## Setting the strain normal to the plane of AlPt (CsCl type) through adjustment of the biaxial strain in the (001) plane

The aim is to find the biaxial strain in the (001) plane at which the strain normal to the plane of AlPt (CsCl type) reaches -1.9 %, to within 0.4 %. This is answered with PET-OMAD-S calculations in UPET. Only the settings -1.5, -0.75, +0.75 and +1.5 % are available for these runs.

The first run, at -1.5 %, gives 3.2 %. It is known that a crystal that is stretched in a plane usually gets thinner across it. With the present value too high, the search therefore moves to -0.75 %, which returns 1.6 %. A straight line through the last two runs reaches the target at about +0.89 %. The nearest available setting is +0.75 %, which gives -1.9 %. The result is within tolerance, which concludes the search.

For reference, the runs are summarised below in the sequence in which they were made.

```
strain (%)  normal strain (%)
-1.5                      3.2
-0.75                     1.6
0.75                     -1.9
```